Band gap among crystals of space group R32

Task: pick out, from 8 crystals of space group R32, one with a band gap of 1.328 eV (within 0.200 eV). The band gap comes from revPBE runs in FLEUR, one crystal per run. The structures were relaxed beforehand with PBE. We start from the mean atomic mass, which is known for all candidates:

```
candidate  mean atomic mass (u)
AlGaO3                       29
LaYAl2O6                     38
MgZrAl2O6                    27
ScGaO3                       33
YScAl2O6                     28
Zr3W3Bi2                    155
Zr3Mo3Bi2                   122
GaInO3                       47
```

Earlier work on crystals of space group R32 helps here. In those crystals, the band gap mostly falls as the mean atomic mass rises. So we pick candidates accordingly.

The first candidate is ScGaO3. Its band gap comes out at 3.751 eV. A higher mean atomic mass should bring the value down. So we try Zr3Mo3Bi2, at 122 u. The result is 0.000 eV. That is too low. So we pick a crystal with a lower mean atomic mass: GaInO3, whose mean atomic mass is 47 u. It gives 1.467 eV. This is the crystal we were looking for.